The question was at which strain along [001] under uniaxial stress the effective hole mass of TiSiGeO6 (P2) reached 2.47 mₑ, within 0.01 mₑ. We answered it with r2SCAN calculations in VASP. We could run the calculations at -3.6, -2.4, -1.2 and 0 % and at no other settings.

We started at 0 %. The result was 2.55 mₑ.

The first run sat at the edge of the available settings, and its value came out too high. That left one side to search. -2.4 % came next and gave 2.41 mₑ.

From the last two runs, a straight line gave about -1.4 %. We took -1.2 %, the closest available. It gave 2.47 mₑ.

The target was 2.47 mₑ, and this result fell within the tolerance. The search ended.